# Tuning the minimum direct gap of Ba2Cd2BiAsF2 (P4mm) by varying the biaxial strain in the (001) plane

The aim of this part was to find the biaxial strain in the (001) plane at which the minimum direct gap of Ba2Cd2BiAsF2 (P4mm) reached 0.72 eV, within 0.01 eV. To answer this, calculations were run with r2SCAN in the unnamed plane-wave code. The crystal structures used here had been relaxed beforehand with PBE. We were able to run the calculations at -1, -0.5, 0, +0.5 and +1 % and at no other settings.

The first setting tried was -0.5 %, and the result was 0.83 eV. The value was above the target. Since one run could not show the direction, a second run was made at 0 %, which gave 0.79 eV. The last two runs, joined by a straight line, pointed to about +0.88 %. Since the nearest available setting was +1 %, the run was made there. It gave 0.71 eV. Since this lay within the tolerance, no further runs were needed, and three runs had been made in total.